# Screening crystals of space group Pm-3n for a set lattice parameter a

Here we ask which of 12 crystals of space group Pm-3n comes within 0.04 Å of a lattice parameter a of 4.81 Å. Calculations with SevenNet-0 in SevenNet 0.13.0 are run for one candidate after another. For every candidate, the mean atomic mass is known in advance and listed below.

| candidate | mean atomic mass (u) |
|---|---|
| V3Sb | 68.65 |
| Nb3Ni | 84.35 |
| Nb3In | 98.38 |
| VGe3 | 67.21 |
| V3Ga | 55.64 |
| V3Au | 87.45 |
| V3Si | 45.23 |
| Fe3As | 60.61 |
| Zr3Sn | 98.10 |
| PtMo3 | 120.73 |
| V3Pb | 90.01 |
| MgZr3 | 74.49 |

Among crystals of space group Pm-3n, a higher mean atomic mass usually goes with a larger lattice parameter a, according to earlier results. This helps us decide which candidate to try next.

We begin with Nb3In, which gives 5.34 Å. That is too high, so next we take a crystal with a lower mean atomic mass: VGe3, whose mean atomic mass is 67.21 u. It gives 5.09 Å. The result is above the target. We therefore move to a lower mean atomic mass and try V3Si (45.23 u), which gives 4.71 Å. From a straight line through the previous two results, the target should sit at a mean atomic mass near 51.01 u. The best match left is V3Ga, whose mean atomic mass is 55.64 u, and it gives 4.79 Å. This crystal matches the target of 4.81 Å, so the search ends after four runs.